### Searching films that contain aluminium for a given electron affinity

We seek, among 10 films that contain aluminium, one with an electron affinity of 4.58 eV (tolerance 0.09 eV). Candidates are calculated one by one with PBE in VASP. The candidates and their mean nearest-neighbour distances, as found in earlier calculations, are given in the table.

```
candidate           crystal structure    film  mean nearest-neighbour distance (Å)
AlGa3As2P2(010)                    Cm   6.0 Å                               2.3921
Al3AsP2(100)                   Pmn2_1   3.9 Å                               2.3263
AlP(110)                  zinc blende  17.4 Å                               2.3651
Al4InAs2P3(11-20)                 R3m   6.0 Å                               2.3955
Al2GaIn2P5(010)                    Cm   6.0 Å                               2.3998
ScAlN2(11-20)                     R3m   9.8 Å                               1.9245
Al2GaB3P3N3(10-10)               P31m  14.3 Å                               1.7422
Al4C3(10-11)                     R-3m   5.8 Å                               1.9375
AlGa2SbP2(11-20)                 P3m1   6.1 Å                               2.4218
Al3GaSb2P2(11-20)                 R3m   6.2 Å                               2.4830
```

Earlier results suggest that, for films that contain aluminium, a larger mean nearest-neighbour distance usually comes with a larger electron affinity, so we choose accordingly.

The first candidate is Al3AsP2(100). Its electron affinity comes out at 3.74 eV.

The result is too low, so a crystal with a larger mean nearest-neighbour distance comes next: Al3GaSb2P2(11-20), with a mean nearest-neighbour distance of 2.4830 Å. It gives 4.88 eV.

From the last two results, a straight line places the target at about 2.4418 Å in mean nearest-neighbour distance. We take AlGa2SbP2(11-20) (2.4218 Å) and obtain 4.85 eV.

Since the value exceeds the target, we choose a smaller mean nearest-neighbour distance: AlP(110) (2.3651 Å), which gives 4.52 eV.

The result agrees with the target of 4.58 eV within the tolerance, so this is the crystal sought.